### Search among bismuth-doped crystals for a crystal with a specified substitution energy

From 12 bismuth-doped crystals, a crystal with a substitution energy of 2.702 eV, within 0.300 eV, was sought. Each candidate was calculated individually with PBE in VASP 6.6.1. The table below gives the distance to the site's neighbours for each candidate, as obtained in previous calculations.

```
candidate  crystal structure                                                                 defect  mean distance to neighbours (Å)
Ge3N4                  I-43d                                             Bi-doped, cell of 28 atoms                           2.1988
Mg2SiSnN4                I-4                                             Bi-doped, cell of 32 atoms                           2.3855
Zr2SiGeO8                I-4                                             Bi-doped, cell of 24 atoms                           2.3558
TaNbC2                 P-3m1                                             Bi-doped, cell of 32 atoms                           2.3409
NiSi2               fluorite                                             Bi-doped, cell of 24 atoms                           2.5470
In3SbP2                 P3m1                                             Bi-doped, cell of 24 atoms                           2.8656
ZrHfO4                  Pban                                             Bi-doped, cell of 24 atoms                           2.2333
MgTe                  Cmc2_1  Bi-doped, +1.5% biaxial strain in the (10-10) plane, cell of 32 atoms                           2.9103
TaN                  WC type                                             Bi-doped, cell of 36 atoms                           2.4400
LaSbTe                P4/nmm                                             Bi-doped, cell of 24 atoms                           3.3392
SrSnN2                P4/nmm                                             Bi-doped, cell of 32 atoms                           2.2825
Li2PtSb                F-43m                                             Bi-doped, cell of 32 atoms                           2.8384
```

Candidates were selected using the trend found earlier for bismuth-doped crystals: a larger distance to the site's neighbours mostly came with a lower substitution energy. The first candidate was Bi-doped In3SbP2, for which the substitution energy came out as 0.447 eV. Since the value fell short of the target, the next candidate had a smaller distance to the site's neighbours. This was Bi-doped TaN (2.4400 Å), which gave 6.752 eV. A straight line through the last two results placed the target at a distance to the site's neighbours of about 2.7134 Å. Of the remaining candidates, Bi-doped Li2PtSb came closest (2.8384 Å) and gave 0.635 eV. As the last result was too low, the search moved to a smaller distance to the site's neighbours and took Bi-doped NiSi2 (2.5470 Å), giving 2.716 eV. This crystal was therefore the one sought, and the search ended.